Among 11 crystals of space group R3, one with an elastic constant C11 of 279.1 GPa within 6.0 GPa is sought. Candidates are calculated one after another using SevenNet-0 in SevenNet. The table below lists the formation energy of each candidate, taken from earlier calculations.

| candidate | formation energy (eV/atom) |
|---|---|
| Zr3Ge3N8 | -0.6208 |
| Pd4Si3Ge | -0.4810 |
| ZnCuSn2O6 | -1.3213 |
| GaBi3O6 | -1.3374 |
| NaNb2AgO6 | -2.1268 |
| NaH6SeO6F | -1.1317 |
| Li2NbBiO6 | -1.8267 |
| In3AsO6 | -1.3758 |
| ScGa3O6 | -2.2636 |
| TaWMoP3 | -0.6662 |
| Al2GeSnO6 | -2.0726 |

In earlier work on crystals of space group R3, crystals with a higher formation energy were mostly found to have a lower elastic constant C11. The search uses this tendency to select candidates.

The search begins with GaBi3O6, whose elastic constant C11 comes out as 143.7 GPa.

A result below the target calls for a crystal with a lower formation energy. The next candidate, ScGa3O6 (-2.2636 eV/atom), gives 319.4 GPa.

By a linear estimate, the target corresponds to a formation energy of about -2.0512 eV/atom. Al2GeSnO6, whose formation energy of -2.0726 eV/atom is nearest among the remaining candidates, yields 280.9 GPa.

The result matches the target of 279.1 GPa within the tolerance, so this is the crystal that was looked for.